Aim of these runs: find the strain along [001] under uniaxial stress at which the transverse strain of BaCl2 (fluorite) comes to 0.41 % within 0.04 %. Method: PET-MAD-S 1.6, program: UPET. My calculations are restricted to -1.5, -0.75, +0.75 and +1.5 %, so the answer has to come from those runs.

I start at +0.75 %, which gives -0.20 %. A crystal that is stretched in one direction usually shrinks across it. With the current value too low, that points me to -0.75 %, and the run there gives 0.22 %. Taking the last two points as a straight line puts the target at roughly -1.43 %, so I go to -1.5 %, the nearest setting. It gives 0.43 %. That is inside the tolerance, and I need no further runs.